The share of Ta replaced by Bi that gives Ta3CN2 (Amm2) a chosen density of states near the Fermi level

At which share of Ta replaced by Bi does the density of states near the Fermi level of Ta3CN2 (Amm2) reach 0.329 states/eV per atom? A deviation of 0.010 states/eV per atom is allowed. The runs use PBE in VASP. The settings at which a calculation may be performed are restricted to 0, 5.56, 8.33 and 16.67 %.

At 16.67 %, the first run yields 0.355 states/eV per atom. An end setting was tried first, and the value was too high. The remaining settings all lie on one side of it. Next comes 5.56 %, which gives 0.290 states/eV per atom.

A straight line through the last two runs reaches the target at about 12.2 %. The nearest available setting is 8.33 %. It gives 0.295 states/eV per atom. Result: no setting fits. The neighbours 8.33 % and 16.67 % straddle the target of 0.329 states/eV per atom. Both miss it by more than the tolerance. The closer value is 0.355 states/eV per atom, for 16.67 %. A straight line between the two results reaches the target at about 13.1 %.